We looked for the pressure that brings the change in volume per atom of ZnPb2S3 (P-3m1) to -1.539 % (tolerance 0.100 %), calculating with PBE in VASP 6.6.1. We can carry out calculations at 0.5, 1, 1.5 and 2 GPa, and at no other settings.

We started at 1.5 GPa, which gives -2.348 %.

That is too low, and one run does not show which way to go, so we tried 2 GPa next, which gives -3.069 %.

A straight line through the last two runs reaches the target at about 0.94 GPa. The nearest available setting is 1 GPa, which gives -1.597 %.

So 1 GPa is the answer, with -1.597 %, found in three runs.